The biaxial strain in the (001) plane at which the minimum direct gap of Ga2TeS2 (I4_1md) reaches 1.936 eV, within 0.010 eV, was sought by calculations at the PBE level with CP2K. The geometries used were obtained from a preceding relaxation with PBEsol. The accessible settings are restricted to -3.6, -2.4, -1.2 and 0 %, and no runs are possible at any other value.

A first calculation was made at 0 %, yielding 2.121 eV. A value above the target was obtained in the first run, which used a setting at one end of the range. The search is therefore continued on the one remaining side, with -2.4 %. The result is 1.933 eV. The target of 1.936 eV is thus met within the tolerance, and the search is ended after two runs. By interpolation between the runs, exactly 1.936 eV would be reached at about -2.36 %.